Among 11 crystals of two elements, one is sought whose transverse speed of sound equals 2.89 km/s to within 0.10 km/s. Candidates are calculated one by one with PET-OMat-S in UPET. The table lists the mean nearest-neighbour distance of each candidate, taken from earlier calculations.

| candidate | structure | mean nearest-neighbour distance (Å) |
|---|---|---|
| Mn4N | Pm-3m | 2.029 |
| Ti2Ni | antifluorite | 2.531 |
| SiSn | P6_3mc | 2.627 |
| MoB2 | P6/mmm | 1.970 |
| Tl3Ru | P4_2/mnm | 2.750 |
| MnFe3 | P2/m | 2.435 |
| TaW | CsCl type | 2.810 |
| Cr4N3 | I4/mmm | 1.998 |
| Mn3Al | Fm-3m | 2.494 |
| CePt | CsCl type | 3.095 |
| NbN | WC type | 2.247 |

Previous results for crystals of two elements relate the two properties. Those with a larger mean nearest-neighbour distance mostly have a lower transverse speed of sound, and this directs the choice.

For the first candidate, Mn4N, the calculated transverse speed of sound is 4.06 km/s.

The result exceeds the target. The next candidate should have a larger mean nearest-neighbour distance, and NbN, at 2.247 Å, is chosen. It yields 5.13 km/s.

Contrary to the expected tendency, NbN lies further from the target than before. The mean nearest-neighbour distance alone does not decide the outcome, and the search goes on. To bring the value down, a candidate with a larger mean nearest-neighbour distance is taken: TaW, at 2.810 Å. The result is 1.93 km/s.

Joining the last two results by a straight line gives a mean nearest-neighbour distance of about 2.641 Å for the target. SiSn, whose mean nearest-neighbour distance is 2.627 Å, is the nearest remaining choice and gives 2.83 km/s.

The search is complete. This crystal is the one that was looked for.